At what biaxial strain in the (100) plane does the density of GaIn2SbAs2 (Cm) reach 5.47 g/cm³, within 0.01 g/cm³? We answer this with PBEsol calculations in VASP. Calculations can only be run at the following settings: -0.8, 0, +0.8 and +1.6 %.

The first run, at 0 %, gives 5.59 g/cm³.

Because stretching a crystal usually lowers its density, a result that is too high calls for a move towards +1.6 %. That run gives 5.47 g/cm³.

Close enough to 5.47 g/cm³, so the search is complete.